You want to know which of 12 crystals of space group Pm-3 comes to a density of states near the Fermi level of 1.1 states/eV per atom, give or take 0.1 states/eV per atom. I work through them one at a time with PBE in Quantum ESPRESSO 7.5. The mean atomic mass is known for all candidates, as listed below.

| candidate | mean atomic mass (u) |
|---|---|
| GaMo6P | 84.5 |
| CoIrMo6 | 103.4 |
| AlPtW6 | 165.6 |
| V6FeNi | 52.5 |
| V6SiAs | 51.1 |
| GaMo6Sb | 95.9 |
| GaMo6Bi | 106.8 |
| V6NiCu | 53.5 |
| Nb6AlSb | 88.3 |
| V6NiSi | 49.1 |
| V6AuSi | 66.3 |
| GaMo6As | 90.0 |

For crystals of space group Pm-3, earlier results show the density of states near the Fermi level mostly falling as the mean atomic mass rises. I use this to pick the next candidate.

V6FeNi goes first, at 0.9 states/eV per atom. The result falls short, so a crystal with a lower mean atomic mass comes next. For V6NiSi (49.1 u) I get 1.6 states/eV per atom. That is too high, so I take a crystal with a higher mean atomic mass next: V6SiAs, whose mean atomic mass is 51.1 u. It gives 1.1 states/eV per atom. This meets the target 1.1 states/eV per atom within the tolerance, and the search ends with this crystal.